At what shear strain between [110] and [001] does GaInN2 (P-4m2) reach a mean nearest-neighbour distance of 2.0482 Å, within 0.0007 Å? I addressed this with a series of RPBE calculations in Quantum ESPRESSO. Calculations can be carried out only at the following settings: 0, +1.8, +3.6 and +5.4 %.

The initial calculation at 0 % resulted in 2.0533 Å. Starting from an extreme setting gave a value that was too high. With every remaining setting on one side, +1.8 % was tried next, and the result was 2.0486 Å. The result agrees with the target within the tolerance, and the search was complete after two runs.